**Biaxial strain in the (001) plane and the minimum direct gap of TeH2O4 (P2_12_12_1)**

Calculations with PBE0@PBE in GPAW 26.7.0 show at which biaxial strain in the (001) plane the minimum direct gap of TeH2O4 (P2_12_12_1) comes to 4.354 eV, within 0.007 eV. A separate relaxation with r2SCAN+D3(BJ) gave the crystal structures used here. The available settings are -2.25, -1.5, -0.75 and 0 %. No others can be used.

We start at 0 %. The result is 4.295 eV. The search started from an extreme setting. That run gave a value that was too low. All remaining settings therefore lie on one side. The next choice was -1.5 %, which gave 4.370 eV. The target falls between the values at -1.5 % and 0 %. A run at -0.75 %, in between, gives 4.333 eV. No setting meets the target of 4.354 eV. It falls between the results for -1.5 % and -0.75 %, which are neighbours. Both miss the tolerance. -1.5 % comes closest, at 4.370 eV. Linear interpolation places the target near -1.18 %.